From a set of 12 crystals that contain gallium, a crystal with a volume per atom of 32.73 Å³, within 0.70 Å³, is to be found. For this, MACE-MPA-0 calculations in MACE are carried out on one candidate after another. For all candidates, the mean atomic mass is available beforehand, as listed below.

```
candidate     structure  mean atomic mass (u)
Al2Ga3Bi2P3         R3m                  77.4
Ga2Si2O7           C2/c                  28.0
AlGaTe5             I-4                 105.0
AlGa2BN4           P3m1                  29.2
Al2GaAsP2            Cm                  43.4
AlGaB2N4           Amm2                  21.8
Y3GaN4             R-3m                  49.1
GaIr3Ge2         P6/mmm                 131.9
GaIn2As3         C222_1                  87.4
Ga3Sb2P           I-4m2                  80.6
Ga6In2SbAsP6         Cm                  64.4
ScGaIn4N6          C2/m                  54.8
```

Earlier results show a trend for crystals that contain gallium: those with a higher mean atomic mass mostly have a larger volume per atom. Candidates are chosen with this in mind.

The first candidate is Al2Ga3Bi2P3, with a calculated volume per atom of 25.49 Å³. The result lies below the target. Moving to a higher mean atomic mass, the next candidate is AlGaTe5 (105.0 u), which gives 32.92 Å³. This crystal is therefore the one sought, and the search ends here.